### Share of Hg replaced by Cd as a means of setting the density of HgTe (zinc blende)

Using SIESTA and PBE+D3(BJ), a series of runs was performed on HgTe (zinc blende) to locate the share of Hg replaced by Cd at which its density equals 7.4 g/cm³ within 0.1 g/cm³. The setting may take the values 0, 25, 50, 75 and 100 % and no others.

Starting at 100 %, the calculation returns 5.8 g/cm³. With the first run at the outermost setting and its value too low, only settings on the opposite side are left to consider. The next run, at 75 %, gives 6.4 g/cm³. A linear estimate from the last two results places the target near 33 %, so the next run is made at 25 %, yielding 7.4 g/cm³. This result is close enough to the target, within the stated tolerance, and the search ends at this point.